I look for a minimum direct gap of 0.91 eV, within 0.10 eV, among 8 crystals of two elements. The calculations are done with LDA in PySCF 2.15.1, one crystal at a time. These values rest on structures that had already been relaxed, using rVV10 rather than the present method. What I have to start with is the mean atomic mass of each candidate, listed below.

| candidate | structure | mean atomic mass (u) |
|---|---|---|
| WTe2 | R3m | 146.3 |
| Sb2Se3 | Pnma | 96.1 |
| BN | P-6m2 | 12.4 |
| AlN | P-6m2 | 20.5 |
| GeS | Pnma | 52.3 |
| SnS | Pnma | 75.4 |
| MgCl2 | CdI2 type | 31.7 |
| WSe2 | P6_3/mmc | 113.9 |

For crystals of two elements, I know from earlier results that the minimum direct gap mostly falls as the mean atomic mass rises. Where I need a smaller minimum direct gap, I pick a candidate whose mean atomic mass is higher. The first candidate is Sb2Se3. It gives 0.71 eV. That is too low, so I turn to a crystal with a lower mean atomic mass: GeS, at 52.3 u. It gives 1.24 eV. A linear estimate from the last two runs gives a mean atomic mass of about 79.6 u. The closest candidate still available is SnS, at 75.4 u, and it comes out at 0.98 eV. That meets the target 0.91 eV within the tolerance, so the search ends with this crystal.